Here the biaxial strain in the (001) plane is varied until the density of CdF2 (fluorite) comes to 6.23 g/cm³, allowing 0.01 g/cm³ either way. Each run is a PBEsol calculation in GPAW. Of all the settings one might want, only 0, +0.8, +1.6 and +2.4 % can actually be computed.

Starting at 0 %, the calculation gives 6.43 g/cm³.

So far the result is too high, and because stretching a crystal usually lowers its density, the search moves to +1.6 %. That run gives 6.30 g/cm³.

A linear estimate based on the last two runs suggests +2.46 %. The closest setting is +2.4 %, and the calculation there gives 6.24 g/cm³.

That falls within the tolerance around the target, which ends the search.